The question is which of 14 crystals of space group P3m1 has a bulk modulus of 219.81 GPa, within 8.00 GPa. The bulk modulus is calculated for one candidate at a time with MACE-MPA-0 in MACE 0.3.16. The table below lists one value per candidate. That value is the mean nearest-neighbour distance, taken from earlier calculations.

```
candidate,mean nearest-neighbour distance (Å)
MnSnSbN,2.205
NbAlCO,1.970
CdHgSeS,2.616
GaIn2Sb2As,2.696
MgZrN2,2.110
Al3NiCu,2.440
HfWN,2.168
ZrTiVN3,2.135
Hf5NbC3N3,2.270
PdIrRuSi6,2.454
Si5SnPbC5,1.998
TaNb5N6,1.968
Zr3Al2MoN2,2.384
Zn2HgS3,2.403
```

For crystals of space group P3m1, the mean nearest-neighbour distance and the bulk modulus tend to move in opposite directions. A larger mean nearest-neighbour distance usually means a lower bulk modulus. The search uses this pattern.

1. The first candidate is Zn2HgS3. Its bulk modulus comes out as 59.98 GPa.
2. The value is too low. The search moves to a smaller mean nearest-neighbour distance. For TaNb5N6, with 1.968 Å, the result is 222.09 GPa.

This crystal is the one that was looked for.